Target: a band gap of 1.5 eV ± 0.1 eV, sought among 12 crystals of two elements. Each candidate is a separate optB88-vdW calculation in SIESTA 5.4.2. All structures were relaxed with r2SCAN+D3(BJ) in an earlier step, and were not relaxed again for these calculations. Known values of mean atomic mass for all candidates:

```
candidate  structure  mean atomic mass (u)
VSe2             R3m                    70
Se3Cl2        P2_1/c                    62
Bi2Se3          Pnma                   131
MoSe2       P6_3/mmc                    85
WS2         P6_3/mmc                    83
Te3Cl2        P2_1/c                    91
TiSe5           Cmcm                    74
In3Te4          C2/m                   122
MoSe2            R3m                    85
S3Cl2         P2_1/c                    33
Hf3Te2        I4/mmm                   158
RuO4            C2/c                    33
```

Among crystals of two elements, a higher mean atomic mass has mostly gone with a smaller band gap in earlier results. The search used this as a guide. The first candidate is Te3Cl2, with a band gap of 1.3 eV. As the result falls short of the target, the next candidate has a lower mean atomic mass. WS2 (83 u) yields 1.0 eV. Against expectation, WS2 took the result away from the target. Clearly more than mean atomic mass is involved. The search proceeds with the remaining candidates. With the result too low, the next choice is Se3Cl2, which has a lower mean atomic mass (62 u). The calculation gives 1.5 eV. This crystal meets the target within the tolerance, and the search finished after three runs.